Task: among 13 crystals that contain copper, find one with a bulk modulus of 95 GPa, within 4 GPa. The bulk modulus is calculated one candidate at a time with PET-MAD-S 1.6 in UPET. For each candidate, earlier calculations have already given the formation energy:

```
candidate,formation energy (eV/atom)
Ga2Cu2Te3S (C2),-0.43
CuIr3 (Cu3Au type),0.23
Cu3Pd (Cu3Au type),-0.10
Cu4SiSn3P8 (C2),-0.05
TiTaCu6 (Pmm2),0.00
In2CuBiSe2 (I-4m2),-0.33
Cs2CuBiCl6 (P4/mmm),-1.48
Cu4Br3Cl (Pm-3m),-0.30
CuAuSn2 (Pnnm),-0.06
CuSn (NiAs type),0.02
CuSiP2 (I-42d),-0.18
Cu2HgSiSe3S (Cm),-0.39
Li2LaYCu4P4 (P-3m1),-0.91
```

Earlier results for crystals that contain copper show that a higher formation energy mostly goes with a higher bulk modulus. This guides the choice.

Li2LaYCu4P4 comes first, with a bulk modulus of 90 GPa.

The last result is below the target, so the search moves to a higher formation energy. Ga2Cu2Te3S, with -0.43 eV/atom, gives 57 GPa.

Against the tendency, Ga2Cu2Te3S landed further from the target. Clearly formation energy alone does not decide. To bring the value up, the next candidate has a higher formation energy: CuSiP2 (-0.18 eV/atom). It returns 93 GPa.

Done in three runs: this crystal is the one that was looked for.